### Screening films that contain germanium for a target electron affinity

Which of the 9 films that contain germanium has an electron affinity of 4.437 eV, to within 0.040 eV? The electron affinity is calculated for one candidate at a time with optB88-vdW in VASP. All structures were first relaxed with PBE and then used unchanged in the calculations.

Earlier calculations give the following values of band gap for the candidates.

| candidate | crystal structure | film | band gap (eV) |
|---|---|---|---|
| Si2GeC(100) | Pmn2_1 | 10.0 Å | 0.39 |
| SiGe(110) | zinc blende | 9.9 Å, H-capped | 1.19 |
| BeGeAs2(11-20) | R3m | 9.7 Å | 0.22 |
| GeSnSe2(11-20) | R3m | 6.2 Å | 0.60 |
| Ge3C(11-20) | P3m1 | 7.3 Å | 0.19 |
| GeSnTeSe(11-20) | R3m | 6.3 Å | 0.56 |
| Ge2TeS(010) | Cm | 6.0 Å | 0.82 |
| Si3Ge(100) | P2/m | 19.2 Å, H-capped | 0.80 |
| Si5Ge(11-20) | P3m1 | 3.9 Å, H-capped | 2.20 |

The choice of candidate is guided by earlier results for films that contain germanium: in these, the band gap and electron affinity mostly move in opposite directions, so a larger band gap points to a smaller electron affinity.

For the first candidate, Si3Ge(100), the result is 4.089 eV. The last result is short of the target, so the search moves to Si2GeC(100), which has a smaller band gap (0.39 eV). It returns 4.663 eV. From the last two results, a linear estimate places the target at about 0.55 eV in band gap. Among those left, GeSnTeSe(11-20) is nearest, with 0.56 eV, and returns 4.412 eV. As this falls within the tolerance, the search ends with this crystal after three runs.